**Search among crystals of space group R-3m for a given density**

This search covers 11 crystals of space group R-3m. The target density is 8.319 g/cm³, within 0.200 g/cm³. Candidates are calculated one after the other with PBE in Quantum ESPRESSO. The table gives the known mean atomic mass of each candidate.

<table>
<tr><th>candidate</th><th>mean atomic mass (u)</th></tr>
<tr><td>Ni4PdPt</td><td>89.4</td></tr>
<tr><td>TaNb3N4</td><td>64.5</td></tr>
<tr><td>Zr2Rh3Mo</td><td>97.9</td></tr>
<tr><td>Zr3Si3N8</td><td>33.6</td></tr>
<tr><td>BP</td><td>20.9</td></tr>
<tr><td>In2Pd3</td><td>109.8</td></tr>
<tr><td>Cd2SeS</td><td>84.0</td></tr>
<tr><td>ScInN2</td><td>46.9</td></tr>
<tr><td>Ca2Pt3O8</td><td>61.0</td></tr>
<tr><td>RhRu3</td><td>101.5</td></tr>
<tr><td>ZnNi</td><td>62.0</td></tr>
</table>

Among crystals of space group R-3m, a higher mean atomic mass mostly goes with a higher density, according to earlier results. We use this to choose the next candidate.

First candidate: Zr3Si3N8. Its density comes out at 4.979 g/cm³. The result is too low. Next is a crystal with a higher mean atomic mass: TaNb3N4, with 64.5 u. It gives 9.904 g/cm³. A straight line through the last two results puts the target at a mean atomic mass of about 54.6 u. Closest among those left is Ca2Pt3O8 (61.0 u), which gives 7.465 g/cm³. This is too low. The next choice is ZnNi, whose mean atomic mass is higher, at 62.0 u. It gives 8.438 g/cm³. It matches 8.319 g/cm³ within the tolerance. The search ends with this crystal.